Al3GaIn2N6 (Cm): adjusting biaxial strain in the (001) plane to reach a given in-plane stress

At what biaxial strain in the (001) plane does the in-plane stress of Al3GaIn2N6 (Cm) reach 3.38 GPa, within 0.50 GPa? We answer this with PET-MAD-S 1.6 calculations in UPET 0.3.1. The settings open to us are limited to -1.5, -0.75, +0.75 and +1.5 %.

The run at -0.75 % comes out at -2.51 GPa. At this stage the value is too low. Given that more stretching needs more tensile stress, the next setting is +0.75 %, at 2.46 GPa. Right direction, not far enough: the run at +1.5 % yields 4.79 GPa. Neither +0.75 % nor +1.5 % gets within the tolerance of the target, although 3.38 GPa lies between their results and the two settings are neighbours. The nearer is +0.75 %, giving 2.46 GPa. Interpolating linearly gives about +1.05 %.